For AgMo (Cmmm), the biaxial strain in the (100) plane giving a volume per atom of 16.378 Å³, with a tolerance of 0.003 Å³, was searched for. The calculations were carried out at the PET-OMat-S level using UPET. No runs can be carried out except at -2.4, -1.6, -0.8 and 0 %.

The starting point was 0 %, for which 16.431 Å³ was found.

A value that is too high has been obtained up to this point. Since stretching a crystal usually gives it more volume, the setting -1.6 % is selected next, and the result is 16.377 Å³.

The target of 16.378 Å³ is thus met within the tolerance, and the search is ended after two runs.

The setting at which exactly 16.378 Å³ would be obtained is estimated by interpolation at about -1.570 %.